**Screening of crystals of space group Amm2 for a target density**

Calculations with r2SCAN in the unnamed plane-wave code are used to find, among 14 crystals of space group Amm2, a crystal whose density equals 7.9 g/cm³ to within 0.3 g/cm³. Only one candidate is calculated at a time.

For all candidates, the mean atomic mass is available beforehand. The values are listed below.

```
candidate   mean atomic mass (u)
TiWSi2Ge2                     72
Y3Mg3Ag2Hg                    84
NbPb2BiO6                     81
Co5W                          80
RbTaO3                        63
WMoSiGe3                      88
Nb6PbO16                      44
TiAl6Ru3                      51
Zr2HfTaO8                     56
Si7Sn                         39
Ta3CN2                        97
Ti5NbO10                      31
ZrTi2WSi8                     50
Ta2Cu5Rh                      98
```

In earlier results for crystals of space group Amm2, the mean atomic mass and the density mostly increase together. This relation, limited to crystals of space group Amm2, served as a guide in the search. The search is started with ZrTi2WSi8, which gives 5.6 g/cm³. This result is too low, so a crystal with a higher mean atomic mass is taken next: RbTaO3, with a mean atomic mass of 63 u. It gives 7.9 g/cm³. This is within the tolerance of the target, 7.9 g/cm³, and this crystal is therefore identified as the one sought. The search ended after two runs.